### The pressure required for a prescribed maximum zone-centre phonon frequency without LO shift in ZrHfCN (P4/mmm)

Using VASP 6.6.1 at the PBEsol level, I search for the pressure that brings the maximum zone-centre phonon frequency without LO shift of ZrHfCN (P4/mmm) to 557.8 cm⁻¹, with a tolerance of 0.7 cm⁻¹. The settings available to me were 0, 1.5, 3 and 4.5 GPa, and I have no results in between.

I begin at 0 GPa, where I find 552.9 cm⁻¹.

I began at an extreme of the setting range and obtained a value below the target. That left settings on one side only, and I continued with 3 GPa, which yielded 562.3 cm⁻¹.

The last two runs, joined by a straight line, put the target at roughly 1.6 GPa. At 1.5 GPa, the nearest available setting, I find 557.6 cm⁻¹.

The result agrees with 557.8 cm⁻¹ within the tolerance, which concluded the search. In total I made three runs.

The following table collects these runs in the order I made them.

```
pressure (GPa)  max. phonon at Γ, no LO shift (cm⁻¹)
0                                              552.9
3                                              562.3
1.5                                            557.6
```